Adjustment of the mean nearest-neighbour distance of Bi5AsTe3Se3 (P3m1) by variation of the biaxial strain in the (0001) plane

Sought is the biaxial strain in the (0001) plane at which Bi5AsTe3Se3 (P3m1) has a mean nearest-neighbour distance of 2.9722 Å (within 0.0010 Å). Calculations with PBE+D3(BJ) in GPAW 26.7.0 are used for this. The runs are restricted to 0, +1, +2 and +3 %.

A starting run at 0 % yields 2.9633 Å. It is known that stretching a crystal usually moves its atoms apart. With the current value too low, the search was therefore moved to +2 %, which gave 2.9816 Å. The linear estimate from the last two runs is about +1.0 %. At +1 %, the closest setting available, 2.9724 Å is obtained. With this, the target of 2.9722 Å is met within the tolerance, and the search is ended.